Finding the pressure that gives TiRu (CsCl type) a chosen mean nearest-neighbour distance

The question is this. At which pressure does the mean nearest-neighbour distance of TiRu (CsCl type) reach 2.6259 Å, within 0.0010 Å? We answer it with calculations using PBEsol in Quantum ESPRESSO. Only a fixed set of settings can be run: 0, 1.5, 3, 4.5 and 6 GPa.

A first calculation at 6 GPa gives 2.6161 Å.

Here the result is too low. Since pressure usually brings the atoms closer together, we can tell where to look rather than guess. The next run uses 4.5 GPa, and it yields 2.6211 Å.

A straight line through the last two runs reaches the target at about 3.1 GPa. The nearest available setting is 3 GPa, which gives 2.6263 Å.

That is close enough to 2.6259 Å, and we can stop here.